I looked for the biaxial strain in the (0001) plane at which the minimum direct gap of BaSr2P2O8 (R-3m) reaches 6.927 eV, within 0.020 eV, by calculating it with HSE06@PBE in GPAW. All calculations used structures that had previously been relaxed with PBE. Only 0, +1.5, +3 and +4.5 % can be used as settings.

Starting at 0 %, I obtain 7.225 eV. First run: an extreme setting, and the value is too high. There is nothing further out in that direction, so the search moves the other way. +1.5 % gives 7.082 eV.

Drawing a straight line through the two most recent results puts the target at roughly +3.1 %. The nearest setting I can use is +3 %. It gives 6.916 eV. This falls within the tolerance, which ends the search after three runs.